Crystals of space group P2/m and their volumes per atom: finding a match

We're looking among 14 crystals of space group P2/m for one with a volume per atom of 16.06 Å³, give or take 0.80 Å³. Each candidate is calculated with PET-OMat-S in UPET 0.3.1, one after the other.

What we already know for every candidate is the mean atomic mass, listed here.

| candidate | mean atomic mass (u) |
|---|---|
| NiCu | 61.12 |
| Pb6TeSe2S3 | 135.41 |
| Pb4Te2SeS | 149.38 |
| Nd2Fe3Ru3Si4 | 72.63 |
| NaCrTeS4 | 47.26 |
| In6CoCu2Au3 | 122.15 |
| Co5NiCu2 | 60.06 |
| Cr3CoAs4 | 64.33 |
| Pb6Te2SeS3 | 139.46 |
| ZrHfAl2N4 | 47.46 |
| Y2Fe3Ru3Si4 | 63.41 |
| Al5Co2NiIr2 | 69.59 |
| ZrNbMo2N4 | 54.01 |
| Zr3HfCu2 | 96.54 |

We can lean on what is known for crystals of space group P2/m. There, those with a higher mean atomic mass have mostly shown a larger volume per atom, and this guides the choice.

First we calculate ZrNbMo2N4. The result is 10.88 Å³.

Too low. We go to a higher mean atomic mass and take Nd2Fe3Ru3Si4, whose mean atomic mass is 72.63 u. That gives 15.63 Å³.

That is within the tolerance, so this crystal is the one we were looking for, found after two runs.